Using SIESTA at the RPBE level, we search for the strain along [1-100] under uniaxial stress that brings the transverse strain of Hf2Ta3C5 (R-3m) to 0.10 % within 0.02 %. Within this study, simulations are restricted to -1, -0.5, +0.5 and +1 %.

At -1 %, the initial calculation yields 0.22 %.

The value so far is too high. Since a crystal that is stretched in one direction usually shrinks across it, the next run uses -0.5 % and gives 0.11 %. This lies within the tolerance of the target, so the search ends after two runs.